### Finding the right pressure for a chosen density in HfSi3C4 (P3m1)

The goal is a density of 5.909 g/cm³ for HfSi3C4 (P3m1), give or take 0.020 g/cm³. The question is what pressure gets there. We use r2SCAN calculations in VASP to find out. Runs were possible at a fixed set of settings only. These were 0, 5, 10, 15 and 20 GPa.

A first calculation at 0 GPa gives 5.540 g/cm³. The current value is too low. Here the physics helps, since pressure raises the density. The next setting is therefore 5 GPa. It gives 5.675 g/cm³. Fitting a straight line to the last two runs gives about 13.7 GPa. So the next run is at 15 GPa. It gives 5.921 g/cm³. The result at 15 GPa, 5.921 g/cm³, is within range of 5.909 g/cm³. So 15 GPa is the answer, after three runs.